Using PBEsol in GPAW, we calculate the electron affinity of 12 single layers one by one until we find an electron affinity of 5.5 eV within 0.1 eV. The table below lists the band gap for each candidate, taken from earlier calculations.

```
candidate	band gap (eV)
MgH2O2	3.4
MgBr2	4.8
WMo2Te2S4	1.5
BePTe3	0.3
GaBi3Te6	0.3
ScSb3Te3Se3	0.7
AlPS4	2.0
RbNbCl6	2.1
GeSn2Se4S2	0.5
Zr2Sn2SeS7	0.2
HgPSe2S	1.5
CrGaBr6	1.6
```

Earlier results for single layers show that those with a larger band gap mostly have a smaller electron affinity. We use this to decide which candidate to try next.

The first calculation, for CrGaBr6, gives 4.8 eV. As the value falls short of the target, the next candidate is chosen with a smaller band gap. This is ScSb3Te3Se3 (0.7 eV), which yields 4.5 eV. The result for ScSb3Te3Se3 moved away from the target, against the rule of thumb. So the band gap is not all that counts, and we continue the search. With the value too low, the next choice is Zr2Sn2SeS7, which has a smaller band gap of 0.2 eV and gives 6.2 eV. A straight line through the last two results puts the target at a band gap of about 0.4 eV. Of the crystals left, GeSn2Se4S2 comes nearest (0.5 eV), and it gives 5.5 eV. The answer is GeSn2Se4S2: its result, 5.5 eV, meets the target. In total, four runs were needed.